Among 12 crystals of four elements, one with an elastic constant C33 of 143.1 GPa (tolerance 8.0 GPa) is sought. Each candidate is calculated in turn with PBE in the unnamed plane-wave code.

Each candidate's mean nearest-neighbour distance, taken from earlier calculations, is listed below.

\begin{tabular}{lrr}
\hline
candidate & structure & mean nearest-neighbour distance (Å) \\
\hline
ZrHfSi2O8 & I-4m2 & 1.723 \\
K2CaIN & P4/mmm & 2.836 \\
Ba2ZrPbO6 & P4/mmm & 2.296 \\
Al2GaTlSb4 & P-4m2 & 2.730 \\
Ba3ZrHf2O9 & P-3m1 & 2.279 \\
GeSnTeSe & R3m & 2.867 \\
ZnIn2SiO6 & P-6m2 & 1.918 \\
Ti2ZnGeO6 & R3 & 1.934 \\
HfNbAlC & P-3m1 & 2.393 \\
Al4SbAsP2 & R3m & 2.439 \\
GaIn2SbAs2 & P3m1 & 2.647 \\
Al2Ga3AsP4 & R3m & 2.393 \\
\hline
\end{tabular}

For crystals of four elements, earlier results link a larger mean nearest-neighbour distance mostly to a lower elastic constant C33. The next candidate is picked accordingly. The first run, for HfNbAlC, gives 270.1 GPa. The result is too high. K2CaIN, with the larger mean nearest-neighbour distance of 2.836 Å, follows and gives 87.9 GPa. A linear estimate places the target near a mean nearest-neighbour distance of 2.702 Å. Of the remaining candidates, Al2GaTlSb4 (2.730 Å) is closest and yields 63.4 GPa. Against the rule of thumb, Al2GaTlSb4 lands further from the target. Mean nearest-neighbour distance alone does not decide, and the search goes on. The next candidate, Al4SbAsP2, was chosen for its smaller mean nearest-neighbour distance of 2.439 Å, because the previous value was too low. It gave 138.3 GPa. The result meets 143.1 GPa within the tolerance, and this crystal is the one looked for.